This search covers 10 crystals that contain copper. The goal is a maximum zone-centre phonon frequency without LO shift of 269 cm⁻¹ within 9 cm⁻¹, and we calculate candidates one at a time using PBE in VASP 6.6.1.

Below is the volume per atom of each candidate, as found in earlier calculations.

| candidate | structure | volume per atom (Å³) |
|---|---|---|
| SrCu2O2 | I4_1/amd | 15.20 |
| Al2CuRh | P4/mmm | 13.47 |
| NiCuIr2 | I4/mmm | 13.07 |
| Cu2AsF | P-4m2 | 15.86 |
| Al2CuRu | P4/mmm | 13.47 |
| Cu2TeSe | P-6m2 | 19.08 |
| Al2CuAg | R3m | 15.59 |
| Al2CuAg | Imm2 | 15.37 |
| Al3CuIr | P3m1 | 15.61 |
| Cs2CuAsBr6 | Fm-3m | 31.71 |

Earlier results for crystals that contain copper show that those with a larger volume per atom mostly have a lower maximum zone-centre phonon frequency without LO shift, which helps choose where to look next.

Our first calculation is for Al2CuAg (Imm2) and gives 313 cm⁻¹. The value lies above the target, and Cu2AsF, whose volume per atom of 15.86 Å³ is larger, is tried next. The result is 267 cm⁻¹. So this is the one, and no further candidates need checking.